At which share of In replaced by Ga does the transverse speed of sound of InAs (zinc blende) come to 2.278 km/s, within 0.030 km/s? Calculations with SevenNet-0 in SevenNet are used to answer this. Calculations are available only at the following settings: 0, 25, 50, 75 and 100 %.

Starting at 0 %, the result is 1.752 km/s.

The search proceeds to 50 % and obtains 2.005 km/s. This follows from the first run, made at the edge of the range, having returned too low a value, which left only one side to explore.

The step was in the right direction but fell short. A run further on, at 75 %, yields 2.106 km/s.

The change was in the right direction but too small. Going on to 100 % gives 2.287 km/s.

This value is acceptable, being within the tolerance, and the search concludes with four runs in all.